**Matching a target maximum zone-centre phonon frequency without LO shift within crystals that contain titanium**

Target: a maximum zone-centre phonon frequency without LO shift of 623.9 cm⁻¹, within 20.0 cm⁻¹. Candidates: 11 crystals that contain titanium. I calculate them one by one with PET-OMAD-S, in UPET. Each candidate's mean nearest-neighbour distance, taken from earlier calculations, is shown below.

| candidate | mean nearest-neighbour distance (Å) |
|---|---|
| TiAl (I4_1/amd) | 2.71 |
| TiAl2Cu (R3m) | 2.66 |
| TiWH2O6 (R3) | 1.54 |
| Ti2TaRu3 (P4/mmm) | 2.66 |
| TiWSiC (R3m) | 2.24 |
| Ti5Nb (P-62m) | 2.86 |
| Hf2TiIrSi4 (Pm) | 2.50 |
| TiCoSi (Pnma) | 2.37 |
| Ti3InN (Pm-3m) | 2.25 |
| Ti7MoN8 (P2/m) | 2.09 |
| Ti2PN (R-3m) | 2.21 |

Previous results for crystals that contain titanium link mean nearest-neighbour distance and maximum zone-centre phonon frequency without LO shift. Those with a larger mean nearest-neighbour distance mostly have a lower maximum zone-centre phonon frequency without LO shift, and I choose on that basis.

Starting with Hf2TiIrSi4: 436.3 cm⁻¹. Below target. The next choice is Ti3InN, with a smaller mean nearest-neighbour distance of 2.25 Å, giving 609.3 cm⁻¹. That is the crystal sought. I needed two runs to find it.